To find the biaxial strain in the (0001) plane at which MgZnO2 (R-3m) has a band gap of 2.54 eV (within 0.01 eV), I ran PBE calculations in VASP. Only -2.4, -1.6, -0.8 and 0 % are available as settings for the runs.

Starting at 0 %, the result is 2.40 eV. The first result, taken at the outermost setting, was under the target. The search can only move one way from there, so -1.6 % followed, giving 2.49 eV. The straight line through the two most recent points crosses the target at about -2.49 %. Running at -2.4 %, the nearest option, gives 2.54 eV. This is close enough to 2.54 eV, and the search ends after three runs.